We want the volume per atom of Ti3W4 (Fmmm) to come to 16.461 Å³, within 0.008 Å³, by changing the strain along [001] under uniaxial stress. Calculations with PBE in SIESTA 5.4.2 show when it does. Keep in mind that runs can be done at -1.6, -0.8, 0, +0.8 and +1.6 % and nowhere in between.

We start at +0.8 % and get 16.526 Å³.

The current value is too high. Since stretching a crystal usually gives it more volume, we choose -0.8 %, and the result is 16.439 Å³.

The target lies between the results at -0.8 % and +0.8 %, so we try 0 %, which lies between them. It gives 16.481 Å³.

Here the search ends without a match. The results for -0.8 % and 0 % bracket 16.461 Å³, but neither is close enough. The best available is 0 %, giving 16.481 Å³. Straight-line interpolation puts the target at about -0.38 %.

All runs described so far are collected in the following table in the order of calculation.

| strain (%) | volume per atom (Å³) |
|---|---|
| 0.8 | 16.526 |
| -0.8 | 16.439 |
| 0 | 16.481 |